### Effective hole mass among crystals of four elements

Exercise: which of 11 crystals of four elements has an effective hole mass of 0.85 mₑ, within 0.06 mₑ? The effective hole mass is calculated one candidate at a time with mBJ in VASP. These calculations start from structures relaxed with PBE.

The table lists the band gap of every candidate, taken from earlier calculations.

```json
[
  {"candidate": "TaInSn2O6", "structure": "P4/mmm", "band gap (eV)": 2.5},
  {"candidate": "CdSnSeS", "structure": "Pmm2", "band gap (eV)": 1.1},
  {"candidate": "ZnHgTeSe", "structure": "R3m", "band gap (eV)": 0.5},
  {"candidate": "Ga6SbAs4P", "structure": "R3", "band gap (eV)": 1.1},
  {"candidate": "SiGeSn2O8", "structure": "C2/m", "band gap (eV)": 2.7},
  {"candidate": "ZnCdHgSe3", "structure": "P3m1", "band gap (eV)": 1.1},
  {"candidate": "TaNbH2O6", "structure": "R-3", "band gap (eV)": 3.0},
  {"candidate": "Ga5Sb2As2P", "structure": "Cm", "band gap (eV)": 0.8},
  {"candidate": "Ti2SnPbO6", "structure": "P4/mmm", "band gap (eV)": 1.7},
  {"candidate": "Zr2HfGeO8", "structure": "Pmm2", "band gap (eV)": 2.2},
  {"candidate": "SiGe2SnO8", "structure": "Pmmm", "band gap (eV)": 3.1}
]
```

The choice is guided by a trend seen in earlier results for crystals of four elements: a larger band gap mostly comes with a larger effective hole mass.

1. We begin with SiGeSn2O8 and obtain 1.82 mₑ.
2. The result exceeds the target. We therefore choose CdSnSeS, whose band gap is smaller (1.1 eV), and obtain 0.83 mₑ.

The result meets the target of 0.85 mₑ, so this is the crystal that was looked for.